## Among crystals that contain molybdenum, a crystal with the wanted volume per atom

Goal: find, among 10 crystals that contain molybdenum, a crystal whose volume per atom is 13.1 Å³ give or take 0.2 Å³. Method: PBEsol, code: VASP 6.6.1, one crystal per run.

We have the mean atomic mass for all candidates in hand. Here it is.

| candidate | structure | mean atomic mass (u) |
|---|---|---|
| Ta2NbMoC4 | Cmm2 | 75 |
| Co6WMo | P-6m2 | 79 |
| Ti2TaNbMo2Si12 | C2 | 50 |
| MoBC | P-6m2 | 40 |
| TaMoSi3Ge | Amm2 | 72 |
| Ca3HfMoO7 | I4mm | 42 |
| TaNbMo4 | Cmmm | 110 |
| GaMo4Se8 | F-43m | 83 |
| HfGa2MoO8 | Cm | 45 |
| Sr3TiMoO7 | I4mm | 43 |

A useful guide for crystals that contain molybdenum: in earlier results, a higher mean atomic mass mostly came with a larger volume per atom. We choose candidates with this in mind.

We begin with Ti2TaNbMo2Si12 and obtain 13.8 Å³. To bring the value down we choose a lower mean atomic mass: Sr3TiMoO7 has 43 u and gives 13.0 Å³. That meets the target of 13.1 Å³ within the tolerance, and the search stops here.